For OsSi (CsCl type), the share of Os replaced by Ru required for a bulk modulus of 277 GPa within 2 GPa is located by successive PBEsol runs in VASP. Calculations are available only at the following settings: 0, 25, 50, 75 and 100 %.

Starting at 50 %, the calculation returns 297 GPa.

The value exceeds the target, and the direction of change is not yet known. A run at 25 % gives 307 GPa.

Taking the last two results as linear gives about 100 % for the target. The nearest available setting is 100 %, with 277 GPa.

The target of 277 GPa is thus reached within tolerance after three runs.